A screen of crystals of space group P2/c for a desired formation energy

Calculations with PBE in GPAW are used to search 10 crystals of space group P2/c for one whose formation energy comes to -0.6477 eV/atom, allowing a deviation of 0.1000 eV/atom, with one candidate calculated at a time.

Each candidate's mean atomic mass is available beforehand and is given in the following table.

| candidate | mean atomic mass (u) |
|---|---|
| AgAuTe4 | 135.87 |
| SnPbP2 | 96.96 |
| YTaO4 | 55.64 |
| Mg3Sn3Se2S4 | 59.60 |
| Na3BiO4 | 42.74 |
| GeSn | 95.67 |
| KSbSe2 | 79.70 |
| YNbO4 | 40.97 |
| GeSnO4 | 42.56 |
| CsSbSe2 | 103.15 |

Earlier results for crystals of space group P2/c show that those with a higher mean atomic mass mostly have a higher formation energy, and this trend guides the choice of candidates.

The first crystal calculated is YNbO4, which gives -3.1969 eV/atom.

This falls short of the target, and the search therefore turns to a crystal with a higher mean atomic mass, namely SnPbP2 (96.96 u). Its result is 0.0139 eV/atom.

Drawing a straight line through the two most recent results places the target near a mean atomic mass of 85.42 u, so KSbSe2, the closest of those left at 79.70 u, is calculated next and yields -0.7091 eV/atom.

This crystal is therefore the one that was sought, and the search ends here.